This memo records a search for the thickness of a film with (110) faces at which LiF (rock salt) has a band gap of 6.11 eV, within 0.02 eV, using PBE in CP2K. Before these calculations, all structures had been relaxed with r2SCAN. The set of permitted settings is 4.3, 7.2, 10.1 and 12.9 Å. Runs outside this set are not possible.

The first run, at 4.3 Å, gives 5.74 eV. The extreme setting used first gave a value below the target, so the search continues on one side only, with 7.2 Å. The result is 6.11 eV. This is within tolerance of the target, and the search ends.